Target: a degree of spin polarisation near the Fermi level of 56 %, within 2 %. The candidates are 9 crystals that contain iron. We run TPSS calculations in VASP, one crystal after another. All calculations start from structures relaxed with PBEsol.

The table below gives the known mean atomic mass of each candidate.

<table>
<tr><th>candidate</th><th>structure</th><th>mean atomic mass (u)</th></tr>
<tr><td>AlFeBi2O6</td><td>C2/m</td><td>59.7</td></tr>
<tr><td>Fe3Pd2</td><td>I4/mmm</td><td>76.1</td></tr>
<tr><td>FeCo3Ni3Pt</td><td>P-4m2</td><td>75.5</td></tr>
<tr><td>FeNi</td><td>WC type</td><td>57.3</td></tr>
<tr><td>Fe2Ni2Pt3Ir</td><td>Pmmm</td><td>125.8</td></tr>
<tr><td>FePd</td><td>P-3m1</td><td>81.1</td></tr>
<tr><td>Fe3Pt2</td><td>I4/mmm</td><td>111.5</td></tr>
<tr><td>MnFeNiPt</td><td>Pmmm</td><td>91.1</td></tr>
<tr><td>LaFeO3</td><td>Imma</td><td>48.6</td></tr>
</table>

We pick candidates using earlier results for crystals that contain iron. In that group, a higher mean atomic mass mostly means a lower degree of spin polarisation near the Fermi level.

First up is LaFeO3, with a degree of spin polarisation near the Fermi level of 63 %.

This is too high. So we pick a crystal with a higher mean atomic mass: FeNi, at 57.3 u. It gives 55 %.

This crystal meets the target of 56 % within the tolerance. We stop here, after two runs.